The aim is to find, among 11 crystals that contain phosphorus, one whose density of states near the Fermi level comes to 0.445 states/eV per atom, within 0.020 states/eV per atom. I ran MS2 in VASP for one candidate at a time.

For reference, this table shows the mean nearest-neighbour distance of each candidate from earlier calculations.

| candidate | structure | mean nearest-neighbour distance (Å) |
|---|---|---|
| InP | rock salt | 2.74 |
| Nb4P2O | P-6m2 | 2.27 |
| InP | WC type | 2.77 |
| InP | NiAs type | 2.75 |
| Ga4Sb2PN | R3m | 2.31 |
| Ni3P | Cu3Au type | 2.43 |
| TaW2MoP4 | Amm2 | 2.46 |
| Al2Ga2PN3 | Pmm2 | 1.98 |
| SrRh2P2 | I4/mmm | 2.53 |
| BaRh2P2 | I4/mmm | 2.55 |
| Al2B2PN3 | Pmm2 | 1.74 |

Earlier results show that, among crystals that contain phosphorus, a larger mean nearest-neighbour distance mostly goes with a higher density of states near the Fermi level. This guided which candidate I tried next.

First I calculated InP (NiAs type) and got 0.309 states/eV per atom. The value lies below the target, so I went on to InP (WC type), whose mean nearest-neighbour distance is larger (2.77 Å). It gave 0.444 states/eV per atom. This crystal is the one I was looking for, so the search ends here.